The aim is to find the biaxial strain in the (001) plane at which the mean nearest-neighbour distance of Co2NiRuSi8 (Pmmm) reaches 2.3452 Å, within 0.0005 Å. Calculations with PET-OMat-S in UPET are used. Runs can be made at -0.75, 0, +0.75 and +1.5 % and at no other settings.

The first run, at 0 %, gives 2.3380 Å. The current value is too low, and stretching a crystal usually moves its atoms apart. The search therefore moves to +0.75 %, which yields 2.3417 Å. A linear estimate from the last two runs gives about +1.46 %. The closest setting available is +1.5 %, which yields 2.3449 Å. This lies within the tolerance, and the search is complete.